### Adjustment of share of P replaced by As to reach a specified effective hole mass for Ca2PI (R-3m)

For Ca2PI (R-3m), the share of P replaced by As yielding an effective hole mass of 0.55 mₑ to within 0.01 mₑ is sought. PBEsol calculations with VASP are used for this purpose. No settings other than 0, 33.3, 66.7 and 100 % were available for the calculations.

The search is started at 66.7 %, where 0.58 mₑ is obtained. The result is too high. Since a single run does not indicate which direction to take, a further calculation at 33.3 % is made, yielding 0.61 mₑ. Since the previous step increased the deviation, a run on the opposite side, at 100 %, is performed and gives 0.55 mₑ. The tolerance is therefore satisfied, and the search was completed after three runs.